Target: a transverse strain of −0.406 % ± 0.060 % for CaMo6S8 (R-3). Setting varied: strain along [0001] under uniaxial stress. Method: PBEsol in GPAW 26.7.0. Runs are available only at -1.6, -0.8, +0.8 and +1.6 %.

A first calculation at −0.8 % yields 0.307 %. The current value is too high, and a crystal that is stretched in one direction usually shrinks across it. This points to +1.6 % as the next setting. It gives −0.595 %.

The last two results, joined by a straight line, point to about +1.10 %. We run the nearest available setting, +0.8 %, and obtain −0.301 %. The available settings do not reach −0.406 % within the tolerance. It lies between the results for +0.8 % and +1.6 %, which are neighbours. +0.8 % is nearest, with −0.301 %. By linear interpolation, the target corresponds to about +1.09 %.